## Reaching a chosen lattice parameter c in HfTaC2 (R-3m) by adjusting share of C replaced by Cl

Calculations with LDA in VASP 6.6.1 are used to determine the share of C replaced by Cl at which the lattice parameter c of HfTaC2 (R-3m) comes to 17.926 Å, within a tolerance of 0.100 Å. The settings available for the runs are limited to 0, 7.14, 12.5 and 25 %.

The search opens with a run at 0 %, and the result is 15.613 Å. The first run already used a setting at one end of the available range, and its value came out too low. Only settings on one side of it are therefore left to try, so the search moves on to 12.5 %, which gives 15.864 Å. That step was in the right direction but too small, and a run further along at 25 % yields 17.913 Å. Since this is within the tolerance, no further runs are needed, and the search ends after three runs.